### Target band gap among crystals of space group Pmc2_1

Among 9 crystals of space group Pmc2_1, one with a band gap of 5.2 eV, within 0.2 eV, is sought. Candidates are calculated one at a time with GLLB-SC in GPAW. The structures used here are those relaxed with PBEsol. The table gives the mean atomic mass, already known, for every candidate.

```
candidate	mean atomic mass (u)
GePbSeS	97.72
LiHS	13.34
Cd2TeSe	107.85
HfSnO4	60.20
HfTiO4	48.39
GaAlN2	31.18
GaInN2	53.14
BaTi2PbO6	53.63
Zn2SeS	60.45
```

Among crystals of space group Pmc2_1, those with a higher mean atomic mass have mostly had a smaller band gap in earlier results, and the choice of candidates follows this. The first candidate is Cd2TeSe, with a band gap of 1.3 eV. The result is too low, so HfTiO4 follows, with a lower mean atomic mass of 48.39 u. It yields 5.1 eV. This crystal meets the target 5.2 eV within the tolerance and ends the search after two runs.